Memo: pressure needed to reach a target minimum optical phonon frequency for SrSiO3 (cubic perovskite)

Target: a minimum optical phonon frequency of 264.72 cm⁻¹ for SrSiO3 (cubic perovskite), within 2.00 cm⁻¹. The setting varied is pressure, and the minimum optical phonon frequency is calculated with PBEsol using the unnamed code. Runs are available only at 0, 5, 10 and 15 GPa.

The first run, at 0 GPa, gives 243.21 cm⁻¹.

The first run used the setting at one end of the range, and its value came out too low. Only settings on one side remain, so 10 GPa is next. It gives 264.27 cm⁻¹.

This lies within tolerance of the target of 264.72 cm⁻¹, and the search ends after two runs.